Calculations with HSE06 in VASP 6.6.1 were used to find the biaxial strain in the (0001) plane that brings the band gap of Mg2TiGeO6 (R3) to 5.26 eV within 0.01 eV. Structural relaxation was carried out beforehand with LDA. Within this data set, the setting takes the values -3, -2, -1 and 0 % only.

The search starts at -2 %, with a result of 5.21 eV. Since the result falls short of the target and one run does not indicate the direction, a second calculation was made at -1 %. It yields 5.15 eV. The last two results, connected by a straight line, meet the target at about -2.8 %. At -3 %, the closest available setting, the result is 5.27 eV. -3 % yields 5.27 eV and thus satisfies the target of 5.26 eV. The search comprised three runs.

Table of all runs, in order of execution:

```
strain (%)	band gap (eV)
-2	5.21
-1	5.15
-3	5.27
```